For Mo4Se5S3 (P3m1), which biaxial strain in the (0001) plane gives an in-plane stress of −2.4 GPa, within 0.4 GPa? Each run is a MACE-MPA-0+D3(BJ) calculation in MACE. The calculations can be done at -1.6, -0.8, +0.8 and +1.6 % and at no other setting.

First run: +0.8 %, giving 2.0 GPa. Because more stretching needs more tensile stress and the current value is too high, the next setting to try is −1.6 %. This yields −4.6 GPa. By a linear estimate the target lies near −0.80 %. The nearest setting available is −0.8 %. Result: −2.2 GPa. That meets the tolerance, and the search stops after three runs.